Goal: a band gap of 3.56 eV, to within 0.20 eV. The candidates are 10 crystals that contain hafnium. r2SCAN+rVV10 calculations in VASP are run for one at a time. All structures come from an earlier relaxation with r2SCAN.

The table lists the known mean atomic mass of each candidate:

| candidate | structure | mean atomic mass (u) |
|---|---|---|
| Hf2TaW2C5 | C2/m | 96.57 |
| HfTi2VO8 | Cm | 37.76 |
| ZrHf3Nb2N6 | P3m1 | 74.71 |
| HfTa2MoC4 | R3m | 85.55 |
| HfNb2CN2 | P3m1 | 67.39 |
| Hf2TiGeO8 | Cm | 50.46 |
| Hf3TiAl2C2 | P-3m1 | 82.67 |
| Sc2HfGeO7 | Cm | 41.18 |
| Hf3SnO8 | P2 | 65.18 |
| Hf2GeSnO8 | P2 | 56.36 |

The choice is guided by earlier results. In crystals that contain hafnium, a higher mean atomic mass mostly comes with a smaller band gap. We start with ZrHf3Nb2N6. The result is 0.00 eV. This falls short. A lower mean atomic mass should help, so Sc2HfGeO7 is tried. Its mean atomic mass is 41.18 u, its result 5.01 eV. Linear estimate: mean atomic mass near 50.88 u. Of the remaining crystals, Hf2TiGeO8 is closest (50.46 u). The calculation gives 3.46 eV. It meets the tolerance. This crystal is the answer, found after three runs.